### Screening of crystals that contain hafnium for a target density

It is to be found which of 12 crystals that contain hafnium reaches a density of 11.0 g/cm³ to within 0.2 g/cm³. For this, PET-MAD-S 1.6 calculations in UPET are run on one candidate at a time.

For all candidates, the mean atomic mass is known in advance. The values are given in the following table.

```
candidate  structure  mean atomic mass (u)
ZrHfN2          C2/m                    74
Zr3HfS8        P-4m2                    59
HfSn            Pnma                   149
HfVB2         Pmc2_1                    63
HfNb4C2N3       R-3m                    62
HfS          WC type                   105
HfPdBi          I4mm                   165
ZrHfTi2O8       Amm2                    41
Li2HfO3         C2/c                    40
HfSiGeN4      P2_1/m                    48
Hf6AlSiC4      P-6m2                    98
ZrHfSi2       P4/mmm                    81
```

Earlier results for crystals that contain hafnium show that those with a higher mean atomic mass mostly have a higher density. This trend is used to guide the choice of candidates.

A first calculation was made for Li2HfO3, giving 6.7 g/cm³. To bring the result up, a candidate with a higher mean atomic mass is needed. The next calculation is for HfS, with a mean atomic mass of 105 u, and gives 10.2 g/cm³. The value is too low. The search moves to a higher mean atomic mass. For HfSn, with 149 u, the result is 11.0 g/cm³. For HfSn, a value of 11.0 g/cm³ was found, which meets the target of 11.0 g/cm³. The search took three runs.